The target is a minimum direct gap of 0.33 eV for GaCuSeS (Cc), with a tolerance of 0.01 eV. The biaxial strain in the (001) plane is varied between runs, each calculated with PBE+D3 in GPAW. The structures used here are those obtained earlier by relaxation with PBE. At settings other than -0.75, 0, +0.75 and +1.5 %, no runs could be done.

The calculation at 0 % serves as a starting point and gives 0.36 eV. As the value is too high and its dependence on the setting is not yet known, a second calculation is performed at +0.75 %. It yields 0.33 eV. With this value the tolerance is met, and the search is complete.